# Locating a chosen density among crystals of space group I4/mmm that contain silicon

This search looks for a density of 3.13 g/cm³, within 0.20 g/cm³, among 15 crystals of space group I4/mmm that contain silicon. Each candidate is calculated in turn with PBE in VASP 6.6.1.

The mean atomic mass is already known for every candidate, as listed below.

| candidate | mean atomic mass (u) |
|---|---|
| Al2SiF2 | 24 |
| SiGe5 | 65 |
| Si2O | 24 |
| Si3B | 24 |
| Al2SiCl2 | 31 |
| ScSi2 | 34 |
| AuSi2 | 84 |
| Si3S | 29 |
| Si2Sb2Se | 76 |
| ZnSi2Pb2 | 107 |
| Be2TlSi2 | 56 |
| Sc2SiF2 | 31 |
| HgSi4 | 63 |
| CoSi2 | 38 |
| SiGe2 | 58 |

Previous results on crystals of space group I4/mmm that contain silicon indicate that the density is mostly higher where the mean atomic mass is higher. The search relies on this trend.

1. We start with CoSi2, which gives 5.30 g/cm³.
2. The result is too high. We therefore pick a crystal with a lower mean atomic mass: Al2SiF2, at 24 u. It gives 2.38 g/cm³.
3. A linear estimate from the last two results suggests a mean atomic mass near 28 u. The closest remaining candidate is Si3S, with 29 u. Its result is 2.89 g/cm³.
4. The result undershoots. A higher mean atomic mass should help, so we take Al2SiCl2 (31 u). It returns 2.55 g/cm³.
5. Contrary to the trend, Al2SiCl2 takes us further from the target. This shows that the mean atomic mass does not decide everything. We continue. Since the value is below the target, we try ScSi2, with a higher mean atomic mass of 34 u. This gives 3.08 g/cm³.

This lies within the tolerance, so this crystal is the one looked for.